Searching crystals that contain aluminium for a wanted Young's modulus

This search covers 11 crystals that contain aluminium. The goal is a Young's modulus of 60.40 GPa, within 5.00 GPa. Candidates are calculated one at a time with PET-OMat-S in UPET.

Earlier calculations give the formation energy of every candidate. These values are listed below.

| candidate | structure | formation energy (eV/atom) |
|---|---|---|
| AlP | zinc blende | -0.63 |
| AlIn6Sb4P3 | R3m | -0.12 |
| TiAlCoIr | P4mm | -0.74 |
| Al3GaAu2 | Pmmm | -0.12 |
| Al4CdAs4S | R3m | -0.53 |
| Al2In6SbN7 | Cm | -0.07 |
| Nb6AlPt | P-4m2 | -0.31 |
| Al2GaSbP2 | Imm2 | -0.37 |
| AlIn2SbAs2 | Imm2 | -0.22 |
| Al2GaSb2As | Imm2 | -0.22 |
| Al3InAs2P2 | Pm | -0.46 |

Earlier results for crystals that contain aluminium show a trend. Those with a higher formation energy mostly have a lower Young's modulus. We use this to choose the next candidate.

The first candidate is Al3InAs2P2. Its Young's modulus comes out as 97.99 GPa. This is too high. So we pick a crystal with a higher formation energy: AlIn2SbAs2, with -0.22 eV/atom. It gives 65.67 GPa. The last result is too high. We therefore try AlIn6Sb4P3, whose formation energy of -0.12 eV/atom is higher. This gives 56.69 GPa. The tolerance is met. We have found the crystal we were looking for.